The question is which of 10 crystals of space group R-3m that contain hydrogen reaches an elastic constant C13 of 38.19 GPa, within 4.00 GPa. Candidates are calculated one after another using PET-OMat-S in UPET.

The candidates, with formation energy as known from earlier calculations:

```
candidate	formation energy (eV/atom)
TiNbH4	-0.3824
ZrNbH4	-0.4134
LaScH4	-0.5927
ZrHfV2H8	-0.3416
LaGdH6	-0.5856
LaLuH6	-0.5585
NbSnH4	0.1536
LaCeH6	-0.5430
HfPbH6	0.1177
LaNdH6	-0.5791
```

Guide for the choice: in earlier results for crystals of space group R-3m that contain hydrogen, formation energy and elastic constant C13 mostly rise together, a higher formation energy with a higher elastic constant C13. The search begins with ZrHfV2H8, whose elastic constant C13 is 119.95 GPa. Since the value is too high, LaScH4 is tried next for its lower formation energy of -0.5927 eV/atom. It gives 40.47 GPa. This is the crystal sought, and the search ends.